**Matching a wanted bulk modulus across crystals that contain lithium**

Target: a bulk modulus of 48 GPa within 4 GPa, among 11 crystals that contain lithium. Each candidate is calculated in turn with PBEsol in Quantum ESPRESSO.

The volume per atom of the candidates, from earlier calculations:

| candidate | structure | volume per atom (Å³) |
|---|---|---|
| Na3Li | Fm-3m | 32.31 |
| LiTaO3 | Cmcm | 13.93 |
| LiPN2 | I-42d | 9.31 |
| Li2Se | antifluorite | 17.52 |
| Li2AlRu | F-43m | 13.04 |
| LiPt | WC type | 13.42 |
| Li3Sc | Cu3Au type | 20.93 |
| Li2AgCl3 | Immm | 17.95 |
| LiSc | CsCl type | 20.56 |
| LiBr | NiAs type | 19.75 |
| Li2ZnGeO4 | C2/m | 8.91 |

Among crystals that contain lithium, those with a larger volume per atom have mostly had a lower bulk modulus in earlier results, which guides the search.

Starting with LiPt: bulk modulus 130 GPa.

The value is above the target, so the next candidate has a larger volume per atom. This is Li3Sc (20.93 Å³), which gives 23 GPa.

The last two results, joined linearly, point to a volume per atom of about 19.18 Å³. Of those left, LiBr is closest (19.75 Å³). Result 29 GPa.

Below the target, so a smaller volume per atom is tried next. Li2Se, at 17.52 Å³, gives 36 GPa.

Linear estimate for volume per atom: about 13.70 Å³. Next LiTaO3, the nearest remaining at 13.93 Å³: 74 GPa.

After five runs, the search stops without a result. Its rule and the values found so far call for a volume per atom between 13.93 Å³ and 17.52 Å³, and no candidate left to try lies in that range. The closest value, 36 GPa, belongs to Li2Se.